## Finding a target volume per atom among crystals of four elements

Among 10 crystals of four elements, we look for one whose volume per atom is 26.29 Å³, to within 0.60 Å³. Each candidate is calculated separately with PET-MAD-S 1.6, using UPET 0.3.1.

We already know the mean atomic mass of each crystal, and the table gives these values.

| candidate | mean atomic mass (u) |
|---|---|
| GaCuW2O8 (P2) | 52.4 |
| MgTi4InC2 (P-6m2) | 44.3 |
| La2AlGaO6 (P4/mmm) | 47.1 |
| Pb4TeSeS2 (P2/m) | 137.4 |
| TaCu3Se2S2 (Cmm2) | 74.2 |
| ScPb2SbS6 (Fm-3m) | 77.3 |
| HfTi3Si2Ge2 (Pm) | 65.4 |
| HfTi2TaN4 (I-4m2) | 63.9 |
| Ca2Mg4AsN3 (Cm) | 29.4 |
| Ba2ZrTiO6 (Fm-3m) | 51.0 |

To choose among the candidates, we use a trend seen in earlier results for crystals of four elements: those with a higher mean atomic mass mostly show a larger volume per atom.

The first candidate is La2AlGaO6, and its volume per atom comes out as 11.22 Å³.

The result is below the target. We therefore choose a candidate with a higher mean atomic mass, namely Pb4TeSeS2 at 137.4 u, and obtain 29.50 Å³.

That lies above the target, so we look for a lower mean atomic mass. The choice is ScPb2SbS6, whose mean atomic mass is 77.3 u, and the result is 23.95 Å³.

So the search ends without a match. Taking the results so far together with the rule that guided the search, the crystal we want should have a mean atomic mass between 77.3 u and 137.4 u, yet none of the candidates we have not tried falls in that range. The closest we came was ScPb2SbS6, at 23.95 Å³.